We search 15 crystals of four elements for one with a volume per atom of 14.3 Å³, give or take 0.2 Å³, running LAK in VASP 6.6.1 for one candidate at a time.

For guidance we list the known mean atomic mass of each candidate:

| candidate | structure | mean atomic mass (u) |
|---|---|---|
| LaScAl2O6 | R32 | 33 |
| TiSnPb2O6 | R3m | 68 |
| Ti3NbMoN5 | I4mm | 40 |
| BaSrTi2O6 | P4/mmm | 42 |
| CoPd2PtSi4 | Pm | 72 |
| LaYAl2O6 | Imm2 | 38 |
| CsKSn2P2 | P3m1 | 79 |
| Hf2NbCN2 | Imm2 | 82 |
| BaTaSbO6 | F-43m | 60 |
| HfSi2GeO8 | I-4m2 | 36 |
| HfTiPb2O6 | Amm2 | 74 |
| NaSrTa2O6 | Cmmm | 57 |
| Ba2ZrHfO6 | P4/mmm | 64 |
| PbSbAsO6 | P312 | 56 |
| ZrSnPb2O6 | I4mm | 72 |

The choice follows a trend from earlier results: in crystals of four elements, the mean atomic mass and volume per atom mostly rise together, so a higher mean atomic mass points to a larger volume per atom. We start with BaSrTi2O6 and get 12.7 Å³. The result lies below the target. Next is PbSbAsO6, whose mean atomic mass is higher (56 u), and it yields 14.0 Å³. The linear estimate from the last two results points to a mean atomic mass near 59 u. The closest remaining candidate is BaTaSbO6, at 60 u. Result: 14.2 Å³. This is the crystal we want, and the search ends.